We look for the thickness of a film with (100) faces that gives VO2 (P4_2/mnm) a surface energy of 1.15 J/m², within 0.01 J/m². Each run is an LDA calculation in GPAW. Runs were possible at a fixed set of settings only. These were 4.5, 6.8, 9.1 and 11.3 Å.

We start at 11.3 Å. The result is 0.90 J/m².

The first run sat at one end of the range of settings, and its value was too low. That leaves only settings on one side. The next run uses 6.8 Å. It gives 1.01 J/m².

We keep going the same way, to 4.5 Å. That gives 1.16 J/m².

This is close enough to the target of 1.15 J/m². The search stops after three runs.